**The biaxial strain in the (001) plane required for a chosen maximum atomic spin moment in Fe3Ni (C2/m)**

At which biaxial strain in the (001) plane does the maximum atomic spin moment of Fe3Ni (C2/m) come to 2.327 μB, to within 0.020 μB? We answer this question with PBEsol calculations in FLEUR. Runs may be carried out at -1.6, -0.8, 0, +0.8 and +1.6 %, and at no other settings.

We begin at 0 %, which yields 2.405 μB.
The result lies above the target. To learn in which direction to move, we make a second run at -1.6 % and obtain 2.249 μB.
Drawing a straight line through the two most recent points, we expect the target at roughly -0.80 %. The closest setting we can use is -0.8 %. It gives 2.317 μB.
The result is within the tolerance, so the target of 2.327 μB is met and no further runs are needed.

The following table gathers the runs just described, arranged in the order in which they were performed.

```
strain (%)  max. spin moment of an atom (μB)
0                                      2.405
-1.6                                   2.249
-0.8                                   2.317
```